## Adjusting biaxial strain in the (001) plane to set the strain normal to the plane of CdCu2SnO4 (C2/m)

Calculations with PBEsol in GPAW were used to find the biaxial strain in the (001) plane at which the strain normal to the plane of CdCu2SnO4 (C2/m) came to 2.283 %, to within 0.200 %. Runs were available for -2, -1, +1 and +2 %, and only for these.

The first run, at +1 %, gave -1.111 %.

The result up to this point was too low, and a crystal that is stretched in a plane usually gets thinner across it. The search accordingly moved to -2 %, where the value was 2.229 %. This was within the tolerance, and the search ended after two runs.